Using r2SCAN in VASP, I look for the biaxial strain in the (010) plane at which ZrMoSi4 (P2) reaches a density of 5.66 g/cm³, within 0.01 g/cm³. Runs are available at -0.8, 0, +0.8 and +1.6 % and at no other settings.

The first run, at 0 %, gives 5.58 g/cm³.

The value so far is too low. Since stretching a crystal usually lowers its density, I moved to -0.8 %, which gives 5.66 g/cm³. This result lies within the tolerance of the target, and I stop after two runs.